Calculations with PBEsol in VASP 6.6.1 are used to find the share of La replaced by Y at which the Debye temperature of La (fcc) equals 194.54 K within 2.00 K. Only the settings 25, 50, 75 and 100 % are available for calculation, and no values in between can be run.

First, 75 %: the run gives 201.70 K.

The value is too high. One run gives no direction, so the next run is at 100 %, giving 238.66 K.

Wrong direction. Going to the other side, at 50 %, the result is 195.56 K.

That result is within the tolerance, and the search stops after three runs.